# Finding the right share of Ge replaced by Si for a chosen lattice parameter a in ZrGe3O8 (P2/m)

We look for the share of Ge replaced by Si that gives ZrGe3O8 (P2/m) a lattice parameter a of 4.3520 Å, within 0.0090 Å. Each run is a PBEsol calculation in GPAW. Runs were possible at a fixed set of settings only. These were 0, 33.3, 66.7 and 100 %.

The search begins at 33.3 %, with a result of 4.4597 Å. The result is above the target. We need a second point to learn the direction. At 0 %, we get 4.5368 Å.

Draw a straight line through the last two points. It reaches the target near 80 %. At 66.7 %, the nearest option, the result is 4.4274 Å. The value moved toward the target but stopped short. The next run, at 100 %, gives 4.3493 Å. That is within the tolerance, and the search ends.

For reference, the table shows each run from the search above, in the order they were made.

```
share replaced (%)	a (Å)
33.3	4.4597
0	4.5368
66.7	4.4274
100	4.3493
```